For PtIr3 (Cmmm), the density is to reach 22.40 g/cm³, within 0.01 g/cm³. The strain along [100] under uniaxial stress needed for this is found with PET-OMAD-S calculations in UPET. Values can be obtained at 0, +0.8, +1.6 and +2.4 %, but not in between.

The search starts at 0 %. This gives 22.49 g/cm³.

The next run uses +0.8 % and gives 22.40 g/cm³. This choice follows from the last result, which was too high, and from the fact that stretching a crystal usually lowers its density.

This is within the tolerance. The search ends here.